A lattice parameter c of 8.6959 Å, within 0.0200 Å, was sought for Hf3GaC (Cmcm) by varying the share of Hf replaced by Mn. All runs were performed with PBEsol in the unnamed plane-wave code. Calculations can be performed only at the following settings: 0, 5.56, 8.33 and 16.67 %.

Initially, a value of 8.8404 Å was obtained at 0 %. With the first run placed at the end of the range and its value found to be too high, the settings on one side were excluded. The calculation at 5.56 % followed and gave 8.6951 Å. This lies within the tolerance, and the search was ended after two runs. Exactly 8.6959 Å would be obtained at about 5.53 %, according to interpolation between the runs.